# Search among crystals of space group Fmm2 for a given band gap

Which of 8 crystals of space group Fmm2 has a band gap within 0.1 eV of 1.3 eV? Candidates are calculated one by one with PBEsol in the unnamed plane-wave code. The mean nearest-neighbour distance of each candidate is known from earlier calculations and is listed below.

| candidate | mean nearest-neighbour distance (Å) |
|---|---|
| Ca2Hf2S3O3 | 2.2367 |
| Ca2Ti2S3O3 | 2.1135 |
| Ca2V2S3O3 | 2.0920 |
| Ca2Ti2SO5 | 1.9768 |
| Ba2CaTi4PbO12 | 2.0206 |
| Ca2Zr2S3O3 | 2.2399 |
| CuAg6Pd5Sn4 | 2.7895 |
| Ca2Ti2S5O | 2.3084 |

The candidates are crystals of space group Fmm2. For such crystals of space group Fmm2, earlier results link a larger mean nearest-neighbour distance with a smaller band gap in most cases. The choice relies on this link.

For the first candidate, Ba2CaTi4PbO12, the band gap comes out as 2.2 eV. Since the value is above the target, a crystal with a larger mean nearest-neighbour distance is chosen next. This is Ca2Zr2S3O3 (2.2399 Å), which gives 1.3 eV. The value falls inside the tolerance. This is the crystal the search was for.